Using MACE with MACE-MPA-0, we search for the share of Zr replaced by Y that gives ZrO2 (C2/m) a lattice parameter b of 4.0713 Å, accepting any result within 0.0010 Å of this value. Within the present set of calculations, the setting can take only the values 0, 8.33, 12.5 and 25 %, and values in between are not accessible.

The first run, at 8.33 %, gives 4.0566 Å. The first value is below the target, and to learn which direction to take, we perform a second run at 12.5 %, where the result is 4.0616 Å.

From a straight line through the last two points, the target should lie at about 20.6 %. The closest setting that can be used is 25 %, which yields 4.0713 Å. That is close enough to the target, so the search stops at this point, having taken three runs.